For Sr3VMnO8 (R3m), the biaxial strain in the (0001) plane is sought at which the volume per atom equals 14.69 Å³ to within 0.03 Å³. The runs use PET-OMat-S in UPET. Calculations can be done at 0, +1, +2 and +3 % and at no other setting.

Starting at 0 %, the result is 14.47 Å³. It is known that stretching a crystal usually gives it more volume. With the current value too low, the search continues at +1 %, which yields 14.67 Å³. This is within the tolerance, and the search ends.